The task is to find a pressure for FeNi (P4/mmm). At that pressure, the maximum atomic spin moment should be 2.56 μB, within 0.01 μB. Calculations with PBE in Quantum ESPRESSO answer this. The settings at which a calculation may be performed are restricted to 0, 5, 10 and 20 GPa.

The first run is at 0 GPa. It gives 2.71 μB.

The first run used a setting at one end of the range. Its result was too high. Only settings on one side remain. The next run uses 5 GPa. It gives 2.67 μB.

A straight line through the last two runs reaches the target at about 18.7 GPa. The nearest available setting is 20 GPa. It gives 2.56 μB.

The target is 2.56 μB, and this is within the tolerance. We stop here.